**Searching among crystals that contain silicon for a given band gap**

Among 12 crystals that contain silicon, which reaches a band gap of 5.89 eV to within 0.20 eV? SIESTA calculations with revPBE, one candidate at a time, will tell. The calculations use structures relaxed previously with PBE. For all candidates, the mean atomic mass is known in advance:

| candidate | structure | mean atomic mass (u) |
|---|---|---|
| Na2Al2SiPb | P4mm | 55.9 |
| HfSi4C5 | Imm2 | 35.1 |
| Pd2SiGe | Pmn2_1 | 78.4 |
| MgSiO3 | C2/m | 20.1 |
| HfPtSi2 | Pmn2_1 | 107.4 |
| SiGeO4 | Cmmm | 27.5 |
| Mg4HfSiO8 | C2/m | 30.8 |
| Ti4CoNi2IrSi4 | Pm | 56.0 |
| SiGeO4 | I-4 | 27.5 |
| Si7Ge | I-42m | 33.7 |
| SiO2 | P6_222 | 20.0 |
| LaMn2Si2 | I4/mmm | 61.0 |

Among crystals that contain silicon, a higher mean atomic mass has mostly gone with a smaller band gap in earlier results, and the search uses this.

1. SiGeO4 (I-4) comes first and gives 4.56 eV.
2. Below the target. Next is SiO2, whose mean atomic mass is lower at 20.0 u, with a result of 5.76 eV.

The crystal fits the target 5.89 eV. The search is finished.